### Searching crystals of space group P4mm that contain chlorine for a chosen effective hole mass

To find which of 9 crystals of space group P4mm that contain chlorine reached an effective hole mass of 0.859 mₑ, within 0.070 mₑ, candidates were calculated singly with PBEsol in VASP.

The table below shows the minimum direct gap for every candidate, taken from earlier calculations.

```
candidate     minimum direct gap (eV)
KInBrCl                         2.725
Cs2Ge2Br3Cl3                    0.468
RbInBrCl                        2.740
Cs2LiInCl4                      3.249
Ca6As2Br3Cl3                    1.558
Cs2Sn2Br3Cl3                    0.709
NaInBrCl                        2.413
Sr2H2BrCl                       3.673
Cs2KLiCl4                       4.061
```

Among crystals of space group P4mm that contain chlorine, a larger minimum direct gap had mostly gone together with a larger effective hole mass in earlier results. The search made use of this.

The calculation for Cs2Ge2Br3Cl3, the first candidate, gave 0.059 mₑ. The value was too low, pointing to a larger minimum direct gap. The next candidate, Ca6As2Br3Cl3 with 1.558 eV, gave 0.364 mₑ. A linear estimate from the last two results pointed to a minimum direct gap of roughly 3.327 eV. The closest candidate left was Cs2LiInCl4 (3.249 eV), which gave 2.882 mₑ. That was too high, so the next candidate had a smaller minimum direct gap: NaInBrCl, with 2.413 eV. It gave 0.861 mₑ. That was close enough to 0.859 mₑ, so this crystal was the one the search had been looking for. It took four runs.